To identify, among 13 crystals of the NiAs type, a crystal with a density of 3.87 g/cm³ to within 0.30 g/cm³, MACE-MPA-0 calculations in MACE 0.3.16 are carried out for one candidate after another. The following table lists the known mean atomic mass of all candidates.

| candidate | mean atomic mass (u) |
|---|---|
| NiPd | 82.6 |
| CrTe | 89.8 |
| HfSe | 128.7 |
| CuSe | 71.3 |
| FeGe | 64.2 |
| NiBi | 133.8 |
| CaTe | 83.8 |
| GaAs | 72.3 |
| BN | 12.4 |
| AlSb | 74.4 |
| TiTe | 87.7 |
| PtBi | 202.0 |
| CuSn | 91.1 |

The choice is guided by earlier results for crystals of the NiAs type, in which the density is mostly higher where the mean atomic mass is higher.

First in line is GaAs, with a calculated density of 6.16 g/cm³. Being too high, the result points towards a lower mean atomic mass. The choice falls on FeGe (64.2 u), which gives 8.06 g/cm³. Contrary to the rule of thumb, FeGe has moved away from the target, and so the mean atomic mass cannot be the only factor. We carry on with the remaining candidates. As the result exceeds the target, the next candidate should have a lower mean atomic mass. BN, with 12.4 u, yields 3.84 g/cm³. This is the crystal that was looked for, and no further candidates need be examined.